Using CP2K 2026.2 with PBE, several runs were made to find the biaxial strain in the (001) plane at which RuO2 (rutile) has a strain normal to the plane of 0.93 %, allowing a difference of 0.20 %. Calculations can only be carried out at the following settings: -3, -1.5, +1.5 and +3 %.

A first run is made at +1.5 %, and it gives −1.09 %. The current result is too low. From physics it is known that a crystal that is stretched in a plane usually gets thinner across it. Following this, the next run used −1.5 % and gave 1.07 %. Since this lies within the tolerance, no further runs are needed.